Search among crystals of three elements for a set Young's modulus

The aim is to find, among 11 crystals of three elements, one with a Young's modulus of 274.33 GPa to within 10.00 GPa. Each candidate is calculated in turn with SevenNet-0 in SevenNet. Below is the volume per atom of each candidate, as obtained in earlier calculations.

| candidate | volume per atom (Å³) |
|---|---|
| Au5PdSn6 (P-3m1) | 23.4 |
| Al6AsP5 (P-4m2) | 21.2 |
| Sc6AlN7 (C2/m) | 11.0 |
| Al2CuIr (P4/mmm) | 13.7 |
| CaMgSe2 (P4/mmm) | 23.8 |
| MgHfO3 (Cmce) | 12.4 |
| HfTiN2 (P4/mmm) | 10.7 |
| CaNb2O6 (Fm-3m) | 14.1 |
| V3CdN (Pm-3m) | 12.7 |
| AlPtMo6 (Pm-3) | 15.6 |
| NaCu3O2 (R-3m) | 14.7 |

Earlier results for crystals of three elements show that those with a larger volume per atom mostly have a lower Young's modulus. This guides the choice of candidates. Starting with AlPtMo6, we obtain 231.43 GPa. This is too low, so the next candidate has a smaller volume per atom: Al2CuIr, with 13.7 Å³. It gives 59.55 GPa. Contrary to the rule of thumb, the result for Al2CuIr is further from the target. So the volume per atom does not fully determine the outcome. The search goes on. To raise the value, the next candidate has a smaller volume per atom. This is HfTiN2 at 10.7 Å³, giving 304.10 GPa. Linear estimate from the last two results: a volume per atom of about 11.1 Å³. The nearest remaining candidate, Sc6AlN7 at 11.0 Å³, gives 270.63 GPa. The result is close enough to 274.33 GPa, and this crystal completes the search.